### Finding the biaxial strain in the (001) plane that gives SrRuO3 (Pnma) the wanted mean nearest-neighbour distance

Our question is this: which biaxial strain in the (001) plane brings the mean nearest-neighbour distance of SrRuO3 (Pnma) to 2.0826 Å, to within 0.0010 Å? To find out, we run calculations with PET-OMat-S in UPET. One practical point before we go on: calculations can be done only at -3, -2, -1 and 0 %.

The first run, at −1 %, gives 2.0983 Å. The value so far is too high. Since stretching a crystal usually moves its atoms apart, the next run uses −2 %, and it gives 2.0906 Å. With a straight line through the two latest results, we expect the target near −3.0 %. The nearest setting we have is −3 %, and there we get 2.0831 Å. This result is within the tolerance, and we are done after three runs.

For an overview, the following table collects all the runs in the order they were carried out.

| strain (%) | mean nearest-neighbour distance (Å) |
|---|---|
| −1 | 2.0983 |
| −2 | 2.0906 |
| −3 | 2.0831 |